**A search among crystals of space group Cmmm for a chosen formation energy**

The task: among 15 crystals of space group Cmmm, find one with a formation energy of −2.8158 eV/atom, within 0.1000 eV/atom. Each candidate is calculated in turn with PBEsol in SIESTA. From earlier calculations, we already have the mean nearest-neighbour distance for each candidate:

| candidate | mean nearest-neighbour distance (Å) |
|---|---|
| Zn2CdCo6Si3 | 2.378 |
| Zr3HfS8 | 2.621 |
| Na2YS2F | 2.488 |
| TiPbS4 | 2.435 |
| Mg2InSn | 3.168 |
| Ti5V3Si8 | 2.535 |
| Ca3MgO4 | 2.299 |
| TaNb2VO8 | 1.982 |
| ZrSiO4 | 1.857 |
| LuWO4 | 1.994 |
| TiTaO4 | 1.996 |
| TaV2W3 | 2.633 |
| MnZn6 | 2.558 |
| MgHg3O4 | 2.238 |
| Sc3InN4 | 2.234 |

We can use a trend here. Earlier results for crystals of space group Cmmm show that the formation energy is mostly higher where the mean nearest-neighbour distance is larger. This points to the next candidate.

For MnZn6, the first candidate, the calculation gives 0.0820 eV/atom. That is too high. So a crystal with a smaller mean nearest-neighbour distance comes next: ZrSiO4, whose mean nearest-neighbour distance is 1.857 Å. It gives −2.9852 eV/atom. By a straight line through the last two points, the target needs a mean nearest-neighbour distance near 1.896 Å. TaNb2VO8 is closest, at 1.982 Å, and gives −2.8085 eV/atom. That is close enough to −2.8158 eV/atom. The search ends after three runs.